This study identifies, by calculation, the biaxial strain in the (001) plane required for the maximum atomic spin moment of FeSe (Cmme) to equal 1.46 μB within 0.02 μB. All runs use rev-vdW-DF2 as implemented in VASP. The settings considered here are limited to -1.2, 0, +1.2 and +2.4 %.

The first calculation, at 0 %, gives 1.36 μB. This falls short of the target, and a single run does not indicate the direction of change, so a second run is performed at +2.4 %, giving 1.53 μB. The last two runs, joined by a straight line, indicate a setting of about +1.4 %. The nearest available choice is +1.2 %, returning 1.42 μB. The target of 1.46 μB lies between the results for the adjacent settings +1.2 % and +2.4 %, yet neither falls within the tolerance. The closer of the two is +1.2 %, at 1.42 μB, and linear interpolation places the target at approximately +1.6 %.